For Bi2Te2Se (single layer), the share of Se replaced by S is sought that yields an ionisation energy of 5.75 eV, with a tolerance of 0.01 eV. Answers are obtained from HSE06@PBE calculations carried out with GPAW. The crystal structures were relaxed beforehand with PBEsol. Runs could be performed exclusively at 0, 33.3, 66.7 and 100 %, and no intermediate settings were considered.

A first calculation is made at 33.3 %, giving 5.71 eV. This value is too low, and since a single run does not indicate the direction of change, a second run is made at 100 %. It gives 5.78 eV. A straight line through the last two runs reaches the target at approximately 71 %. The nearest available setting, 66.7 %, gives 5.75 eV. This falls within the tolerance, and the search is accordingly concluded.